### Reaching a target density of states at the Fermi level in CoNiCuPt (Pmmm) by adjusting the biaxial strain in the (100) plane

Using LDA in VASP, we look for the biaxial strain in the (100) plane that brings the density of states at the Fermi level of CoNiCuPt (Pmmm) to 1.49 states/eV per atom, with a tolerance of 0.01 states/eV per atom. The available settings are limited to -1.5, -0.75, 0, +0.75 and +1.5 %.

The first run, at 0 %, gives 1.45 states/eV per atom. Since the value is too low and one run shows no direction, we add a run at -1.5 %. It comes out at 1.41 states/eV per atom.

From a straight line through the previous two runs, the estimate is about +1.50 %. The next run is at +1.5 %, as near to it as we can get, giving 1.51 states/eV per atom. A straight line through the last two runs reaches the target at about +0.90 %. The nearest setting available is +0.75 %, which gives 1.48 states/eV per atom. This lies within the tolerance around the target of 1.49 states/eV per atom, and the search stops after four runs.